Pressure as a means of setting the lattice parameter a of GeSn (I-4m2)

At what pressure does the lattice parameter a of GeSn (I-4m2) reach 5.3378 Å, within 0.0080 Å? We answer this with PBEsol calculations in GPAW. Runs are limited to 0, 2, 4 and 6 GPa, and no intermediate settings are available.

A first calculation is made at 0 GPa and gives 5.4442 Å. So far the value is too high. It is known that pressure usually shortens the lattice parameters. The search therefore moves to 4 GPa, which gives 5.3550 Å. Moving further in the same direction, to 6 GPa, is the next step, since the last one was right but insufficient. It gives 5.3168 Å. The target of 5.3378 Å falls between the results obtained for 4 GPa and 6 GPa, two adjacent settings, and both miss it by more than the tolerance. The search therefore ends with 4 GPa as the closest setting, at 5.3550 Å. A straight line through the two results reaches the target near 4.9 GPa.